The question was at which share of P replaced by As the Young's modulus of Be2SiGeP4 (I-4) would be 167.1 GPa, with a tolerance of 2.0 GPa. It was answered by runs with r2SCAN in VASP. Only the settings 0, 25, 50, 75 and 100 % were open to calculation.

The first run, at 50 %, gave 160.3 GPa.

The value lay below the target. Since a single run gave no direction, a second was made at 25 %, giving 167.7 GPa.

This was within the tolerance, and the search ended.

By interpolation between the runs, a result of exactly 167.1 GPa would correspond to about 27.0 %.